**Finding a crystal with a given mean nearest-neighbour distance among crystals that contain ruthenium**

The task is to find, among 11 crystals that contain ruthenium, a crystal whose mean nearest-neighbour distance is 2.4036 Å. A deviation of 0.0100 Å is allowed. The calculations use PBEsol in the unnamed code, one crystal after another.

We start from the mean atomic mass, which is known for all candidates:

| candidate | structure | mean atomic mass (u) |
|---|---|---|
| HfTaNbRu3 | P4mm | 125.93 |
| TaRu | Cmmm | 141.01 |
| Ti2FeRuO6 | R3 | 34.86 |
| Ti2CuRu | P4mm | 65.09 |
| Ti4AlRu5 | P4/mmm | 72.38 |
| PtRu5 | P-6m2 | 116.74 |
| Ti4NiRu5 | P4/mmm | 75.55 |
| CoCu2Ru | P3m1 | 71.77 |
| IrRu | P4/mmm | 146.64 |
| Ti2IrRuSi4 | Pm | 62.67 |
| NiPt2RuSi4 | Pm | 82.78 |

To choose, we look at earlier results for crystals that contain ruthenium. There, a larger mean nearest-neighbour distance mostly goes with a higher mean atomic mass. For Ti4NiRu5, the first candidate, we get 2.5943 Å. This is too high. So we pick a crystal with a lower mean atomic mass: Ti2IrRuSi4, with 62.67 u. It gives 2.4087 Å. With 2.4087 Å, Ti2IrRuSi4 meets the target. The search is over after two runs.